# Finding the right pressure for a target band gap in SnO2 (rutile)

Using PBEsol in VASP, I looked for the pressure at which the band gap of SnO2 (rutile) equals 1.008 eV to within 0.040 eV. I could only run the calculations at 0, 4, 8 and 12 GPa, so the answer has to come from those settings.

The first calculation, at 0 GPa, comes out at 0.877 eV.

Because I had started at an extreme setting and fallen short, there was only one direction left to go. I moved to 8 GPa and obtained 1.285 eV.

Drawing a straight line through the last two results, I expect the target near 2.6 GPa. I ran the closest available setting, 4 GPa, and got 1.086 eV.

The search finishes without a match. The target of 1.008 eV falls between the results for the neighbouring settings 0 GPa and 4 GPa, yet both miss it by more than the tolerance. I would pick 4 GPa, at 1.086 eV, as the closest, and a straight line between the two results crosses the target at roughly 2.5 GPa.

Here is the full record of those runs, in the order they were made.

| pressure (GPa) | band gap (eV) |
|---|---|
| 0 | 0.877 |
| 8 | 1.285 |
| 4 | 1.086 |